Finding the share of Hg replaced by Mg that gives HgTe (zinc blende) a specified density

For HgTe (zinc blende), the share of Hg replaced by Mg is sought at which the density equals 4.893 g/cm³ within a tolerance of 0.200 g/cm³. The calculations are done with LDA in VASP 6.6.1. A run may be performed at each of the settings 0, 25, 50, 75 and 100 %, but at no other setting.

The first run, at 100 %, gives 3.881 g/cm³. The first run, at the extreme setting, gave a value that was too low, which leaves only one direction open. The run at 75 % comes next and yields 4.970 g/cm³. This is within the tolerance, and the search ends here. If interpolated between the runs, the setting for exactly 4.893 g/cm³ is about 76.8 %.